**Progress on screening crystals that contain hafnium by elastic constant C12**

Among 10 crystals that contain hafnium, we are looking for an elastic constant C12 of 151.2 GPa, within 5.0 GPa, calculating one candidate after another with PET-MAD-S 1.6 in UPET 0.3.1. The table below collects the mean nearest-neighbour distance of each candidate, taken from earlier calculations.

| candidate | mean nearest-neighbour distance (Å) |
|---|---|
| ZrHfN2 (R3m) | 2.12 |
| Zr2Hf2C3N (R-3m) | 2.30 |
| HfGe5N8 (I-4) | 1.85 |
| ZrHf2TiN4 (I-4m2) | 2.23 |
| HfNb5N6 (R32) | 2.21 |
| HfSnS4 (P-4m2) | 2.49 |
| Hf6Ta (I4/mmm) | 3.06 |
| ZrHfN2 (P4mm) | 2.26 |
| Hf2VCN2 (P3m1) | 2.18 |
| Hf4SeS7 (R3m) | 2.56 |

Earlier results for crystals that contain hafnium show that those with a larger mean nearest-neighbour distance mostly have a lower elastic constant C12. We use this to guide the choice. The search opens with ZrHfN2 (P4mm). Its elastic constant C12 is 191.0 GPa. Too high. Going to a larger mean nearest-neighbour distance, we tried HfSnS4 (2.49 Å) and got 151.9 GPa. With that, we have found the crystal we wanted, and no further candidates need checking.